The task is to find the thickness of a film with (110) faces at which the mean nearest-neighbour distance of BP (zinc blende) reaches 1.9190 Å, within 0.0020 Å. PET-OMAD-S+D3(BJ) calculations in UPET provide the answer. The available runs cover 6.4, 11.2, 16 and 20.8 Å and no settings in between.

At 6.4 Å, the first run yields 1.8971 Å. The first run takes the outermost setting and undershoots the target. With settings available on one side only, 16 Å comes next and produces 1.9257 Å. The runs at 6.4 Å and 16 Å enclose the target. A run at 11.2 Å, between the two, yields 1.9186 Å. That meets the target of 1.9190 Å within the tolerance, and the search stops.